## Crystals with the rock-salt structure: selection by elastic constant C11

This section searches 9 crystals with the rock-salt structure for a crystal with an elastic constant C11 of 518.5 GPa, allowing a deviation of 20.0 GPa. Calculations with PBE+SOC in the unnamed plane-wave code are carried out for one candidate after another.

From earlier calculations, the mean nearest-neighbour distance is known for every candidate. The values are shown below.

| candidate | mean nearest-neighbour distance (Å) |
|---|---|
| ScN | 2.2557 |
| TiC | 2.1663 |
| NbC | 2.2424 |
| NbN | 2.2108 |
| TlBr | 3.3758 |
| HfC | 2.3234 |
| TlCl | 3.2569 |
| TlI | 3.5481 |
| HfN | 2.2730 |

For crystals with the rock-salt structure, earlier results show a general trend: where the mean nearest-neighbour distance is larger, the elastic constant C11 is mostly lower. This trend guides the choice.

1. Starting with NbC, the search obtains an elastic constant C11 of 659.6 GPa.
2. The result lies above the target, so the search turns to HfC, whose mean nearest-neighbour distance of 2.3234 Å is larger. Its calculated value is 501.3 GPa.

This crystal meets the target of 518.5 GPa within the tolerance, and the search ends after two runs.